Among 8 crystals of space group R-3, we seek a band gap of 3.3 eV, within 0.2 eV. Each trial is one PBEsol calculation in VASP.

Start from mean nearest-neighbour distance, known for each candidate from earlier calculations.

| candidate | mean nearest-neighbour distance (Å) |
|---|---|
| KNbO3 | 2.0565 |
| Mg6WSeO12 | 1.9090 |
| Ag6Au | 2.8632 |
| Sc2TeO6 | 1.9440 |
| MgSnSe3 | 2.6554 |
| AlInB2O6 | 1.5157 |
| RbBrF6 | 2.0228 |
| Li2NbBiSe6 | 2.5964 |

Earlier results for crystals of space group R-3 show mean nearest-neighbour distance and band gap mostly moving in opposite directions: a larger mean nearest-neighbour distance, a smaller band gap. The next candidate is chosen accordingly.

Calculating MgSnSe3 first yields a band gap of 0.1 eV.

Too low, so the next pick has a smaller mean nearest-neighbour distance: Mg6WSeO12, 1.9090 Å, giving 2.8 eV.

Since the value is too low, AlInB2O6 follows, its mean nearest-neighbour distance being smaller at 1.5157 Å. It yields 4.0 eV.

After three runs, the search for 3.3 eV stops without a match. The results and the search rule require a mean nearest-neighbour distance between 1.5157 Å and 1.9090 Å, and none of the remaining candidates lies in that interval. The nearest value found was 2.8 eV, for Mg6WSeO12.